Selecting a crystal from crystals of space group Pm by its transverse speed of sound

The aim is to find which of 10 crystals of space group Pm has a transverse speed of sound of 2.36 km/s, within 0.06 km/s. The transverse speed of sound is calculated for one candidate at a time, with PET-MAD-S 1.6 in UPET.

The table below lists the volume per atom for each candidate. The values come from earlier calculations.

| candidate | volume per atom (Å³) |
|---|---|
| In8Sb3As5 | 30.766 |
| Zr2Ta2Si3Ge | 17.290 |
| Zr3TaSi3Ge | 17.189 |
| Hf2TiCN2 | 11.257 |
| Hf5GeN8 | 15.225 |
| Cs4Hg2TeS3 | 40.178 |
| AlIn5As4P2 | 26.496 |
| Al5InSbAs5 | 24.821 |
| HfNb3Si2Ge2 | 16.273 |
| Hf2V2Si3Ge | 15.310 |

For crystals of space group Pm, earlier results link volume per atom and transverse speed of sound. Those with a larger volume per atom mostly have a lower transverse speed of sound. This relation guides the choice.

The first candidate, Hf2TiCN2, gives 3.84 km/s. Since the result lies above the target, a crystal with a larger volume per atom is taken next: AlIn5As4P2, at 26.496 Å³, which gives 2.39 km/s. The target was 2.36 km/s, and this result lies within the tolerance. This crystal is therefore the one that was sought.